**Tuning the volume per atom of Ga2In3As5 (R3m) by adjusting the biaxial strain in the (11-20) plane**

The question is simple: for which biaxial strain in the (11-20) plane does the volume per atom of Ga2In3As5 (R3m) come to 26.29 Å³, within a margin of 0.04 Å³? Calculations with PBEsol in VASP supply the answer. Any answer has to come from a short list, since runs are available at -0.8, 0, +0.8 and +1.6 % and nowhere in between.

A first calculation at 0 % comes out at 26.02 Å³. Because stretching a crystal usually gives it more volume, a value that is too low points towards +1.6 %. Running that setting yields 26.58 Å³.

The linear estimate from the two latest runs is about +0.77 %. Running at +0.8 %, the nearest possible setting, gives 26.29 Å³. The result is within the tolerance, so the search finishes after three runs.

Here, for completeness, are all the calculations in the order they were done.

| strain (%) | volume per atom (Å³) |
|---|---|
| 0 | 26.02 |
| 1.6 | 26.58 |
| 0.8 | 26.29 |